Screening crystals that contain ruthenium for a target density

This memo reports a search among 11 crystals that contain ruthenium for one with a density of 10.8 g/cm³, to within 0.2 g/cm³. Candidates are calculated one after another with r2SCAN using the unnamed code.

Already available for all candidates is the mean atomic mass, shown below.

```
candidate   structure  mean atomic mass (u)
Ti2Al5Ru       P4/mmm                 41.46
TiAgRuW          P4mm                110.16
AlRu        CsCl type                 64.03
IrRu2            Immm                131.45
TaNb4Ru5         C2/m                105.79
InRu2Pb3         Fmmm                156.43
NbRu3Si2       P4/mmm                 75.38
NbRuO4         P2_1/c                 43.00
NbCo3Ru3Mo         Pm                 83.61
RuMo3N4         P-6m2                 55.62
RhRu3           P-6m2                101.53
```

As earlier results for crystals that contain ruthenium show, a higher mean atomic mass usually means a higher density. Candidates are chosen with this in mind.

TiAgRuW was calculated first and gives 11.5 g/cm³. That is too high, so a crystal with a lower mean atomic mass is next: RhRu3, with a mean atomic mass of 101.53 u. It gives 12.4 g/cm³. Against expectation, RhRu3 lands further from the target. Mean atomic mass alone does not decide the outcome, and the search goes on. Next, NbCo3Ru3Mo, picked for its lower mean atomic mass of 83.61 u because the last value was too high. It returns 10.8 g/cm³. The crystal meets the requirement, so no further candidates are checked. Total: three runs.